**Exercise: tuning the lattice parameter c of Sc3AlN4 (Pmmm) through the share of Sc replaced by In**

Our target is a lattice parameter c of 6.31 Å for Sc3AlN4 (Pmmm), with a tolerance of 0.01 Å. The quantity to vary is the share of Sc replaced by In. Calculations are done with PBEsol in SIESTA. Runs are possible only at the settings 0, 33.3, 66.7 and 100 %.

Step 1: run at 100 %. The value is 6.47 Å. The first setting lies at the end of the range. Its value is too high. So the search continues on the one side that is left, with 33.3 %. This gives 6.30 Å.

The tolerance is met. The search took two runs. Interpolation between the calculated points gives about 37.2 % for exactly 6.31 Å.